## Tuning the lattice parameter a of Si2Ge3Sn (P3m1) by pressure

At what pressure does Si2Ge3Sn (P3m1) have a lattice parameter a of 4.017 Å, within 0.003 Å? Calculations with PBEsol in GPAW 26.7.0 answer this. Of all possible settings, only 0, 1, 2 and 3 GPa are covered by calculations.

A first calculation at 0 GPa returns 4.055 Å.

It is known that pressure usually shortens the lattice parameters. With the current value too high, the next run uses 1 GPa and yields 4.035 Å.

Drawing a straight line through the two latest results puts the target near 1.9 GPa. At 2 GPa, the nearest setting, the result is 4.016 Å.

That result meets the target of 4.017 Å within the tolerance, so no further runs are needed.